This report covers a search for the biaxial strain in the (0001) plane that gives MoTe2 (P6_3/mmc) a lattice thermal conductivity at 300 K of 16.4 W/(m K) within 0.1 W/(m K), based on rev-vdW-DF2 calculations in VASP. Only -3, -2, -1 and 0 % are available as settings for the runs.

The initial calculation is made at 0 % and returns 15.9 W/(m K). With −2 %, the next run gives 16.4 W/(m K). This follows from the first run, which used the outermost setting and returned a value that was too low, so only one side of the range was left to search. That meets the target of 16.4 W/(m K) within the set tolerance, so no further runs are needed.